**Exercise: choosing among crystals that contain sulfur by band gap**

Problem: 10 crystals that contain sulfur are candidates for a band gap of 1.63 eV, within 0.08 eV. We calculate them one by one with TPSS in VASP 6.6.1. For each candidate, the mean atomic mass is given:

```
candidate  structure  mean atomic mass (u)
MgPb2Se2S       P3m1                   105
CdZnS2         P-4m2                    60
CdPbS2          R-3m                    96
Ge2SeS          R-3m                    64
Li3NbS4        P-43m                    30
Cd2TeS        P4/mmm                    96
GaInS3            Cc                    56
FeS2            Pnnm                    40
Tl3AsS3          R3m                   112
Zn3CdS4        P-43m                    55
```

Earlier results for crystals that contain sulfur show that a higher mean atomic mass mostly goes with a smaller band gap. This guides the choice.

We start with Li3NbS4: 2.90 eV. To bring the value down, we choose a higher mean atomic mass. CdZnS2 has 60 u and gives 1.56 eV. This is the one looked for. It agrees with 1.63 eV within the tolerance.